Which pressure gives MgZn5O6 (R3) a density of 5.506 g/cm³, within 0.010 g/cm³? To find out, we calculate the density with rigid-ion Morse in LAMMPS 22 Jul 2025 at several settings. Only the settings 0, 2, 4 and 6 GPa are open to calculation, and no values in between can be tried.

At 0 GPa, the starting point, the result is 5.289 g/cm³. So far the value is too low. Physics gives a clear hint here: pressure raises the density. Following that hint, we move to 2 GPa and obtain 5.361 g/cm³. A straight line through the last two runs reaches the target at about 6.0 GPa. The nearest setting available is 6 GPa, which gives 5.499 g/cm³. That is close enough to the target of 5.506 g/cm³, so we stop.